The question here is which of 8 crystals that contain boron has a band gap of 0.5 eV, within 0.1 eV. The band gap is calculated with rev-vdW-DF2 in Quantum ESPRESSO, one candidate at a time.

Earlier calculations provide the mean nearest-neighbour distance for all candidates. They are collected here.

| candidate | structure | mean nearest-neighbour distance (Å) |
|---|---|---|
| GaB5As2N4 | P3m1 | 1.76 |
| AlB3N4 | Pm | 1.54 |
| FeBN2 | P-6m2 | 1.62 |
| GaBSbN | P3m1 | 2.19 |
| B4P3N | Imm2 | 1.64 |
| B4PN3 | Imm2 | 1.51 |
| YAlB2N4 | P3m1 | 1.75 |
| AlB7P8 | Pmm2 | 1.89 |

The choice is guided by what earlier results show for crystals that contain boron: where the mean nearest-neighbour distance is larger, the band gap is mostly smaller. We start with B4PN3. Its band gap is 1.4 eV. The result lies above the target, so the search moves to a larger mean nearest-neighbour distance. YAlB2N4, at 1.75 Å, gives 0.5 eV. This crystal meets the target of 0.5 eV, and the search stops after two runs.